**Biaxial strain in the (100) plane needed for a chosen volume per atom in ReMoO6 (Cmmm)**

We look for the biaxial strain in the (100) plane at which ReMoO6 (Cmmm) has a volume per atom of 14.277 Å³. A deviation of up to 0.040 Å³ is accepted. Each run is a PET-MAD-S 1.6 calculation with UPET 0.3.1. Only the settings -1.5, -0.75, 0, +0.75 and +1.5 % are available for runs.

At 0 %, the first calculation gives 14.618 Å³. So far the result is too high. From physics, stretching a crystal usually gives it more volume. The next setting is chosen on the side this points to. -0.75 % gives 14.440 Å³.

A straight line through the last two runs reaches the target at about -1.44 %. The nearest available setting is -1.5 %, which gives 14.266 Å³. This value is close enough to the target of 14.277 Å³. The search took three runs.